This record follows a search through 9 crystals that contain oxygen for an elastic constant C11 of 331 GPa, within 9 GPa. Each candidate is calculated in turn with PBE, using CP2K. The table below lists the formation energy of each candidate, taken from earlier calculations.

\begin{tabular}{lrr}
\hline
candidate & structure & formation energy (eV/atom) \\
\hline
Ag2O & Pn-3m & -0.07 \\
Mg2HfGeO6 & R3 & -2.57 \\
Ba2ZrSnO6 & P4/mmm & -2.69 \\
Lu2Hf2O7 & Fd-3m & -3.55 \\
CdO & zinc blende & -1.00 \\
NbO2 & rutile & -2.46 \\
LuYO3 & P3m1 & -3.49 \\
PbBiSbO6 & P312 & -0.89 \\
Y2Te2O & P-6m2 & -1.90 \\
\hline
\end{tabular}

In earlier results for crystals that contain oxygen, the elastic constant C11 was mostly lower when the formation energy was higher. The next candidate is chosen with this in mind. First we calculate PbBiSbO6, which gives 170 GPa. Since the value falls short of the target, Ba2ZrSnO6 was taken next because of its lower formation energy of -2.69 eV/atom. The result is 258 GPa. The value lies below the target. The next candidate, Lu2Hf2O7, has a lower formation energy of -3.55 eV/atom and yields 326 GPa. That matches the target of 331 GPa, so this crystal is the one sought.